Locating the biaxial strain in the (0001) plane at which LuYN2 (P-3m1) reaches a target density

At which biaxial strain in the (0001) plane does the density of LuYN2 (P-3m1) reach 8.479 g/cm³, within 0.020 g/cm³? This is answered with HSE06 calculations in VASP. The available settings are limited to -1.2, 0, +1.2 and +2.4 %.

The search begins at 0 %, with a result of 8.635 g/cm³.

Stretching a crystal usually lowers its density. With the value too high, the next run uses +2.4 % and gives 8.322 g/cm³.

By a linear estimate the target lies at about +1.2 %. The next run is at the nearest available setting, +1.2 %: 8.476 g/cm³.

This is within tolerance. The search ends.